### Finding the strain along [100] under uniaxial stress that sets the effective hole mass of SiGe3O8 (C2/m)

Which strain along [100] under uniaxial stress brings the effective hole mass of SiGe3O8 (C2/m) to 1.37 mₑ within 0.01 mₑ? Runs with PBEsol in GPAW answer this. The search is limited to 0, +0.75, +1.5 and +2.25 %. Runs at other settings are not possible.

A first calculation at 0 % returns 1.28 mₑ. The first run used an end setting and gave a value that was too low. Only settings on one side remain. The next is +0.75 %, which gives 1.30 mₑ.

The change was in the right direction but too small. A run further on, at +1.5 %, gives 1.34 mₑ. A linear estimate from the last two runs points to about +2.06 %. We run the nearest setting, +2.25 %, and get 1.39 mₑ. No setting meets the target. +1.5 % and +2.25 % are neighbours, and the target of 1.37 mₑ lies between their results. Neither is within the tolerance. The closest is +2.25 %, with 1.39 mₑ. A straight line between the two reaches 1.37 mₑ at about +1.95 %.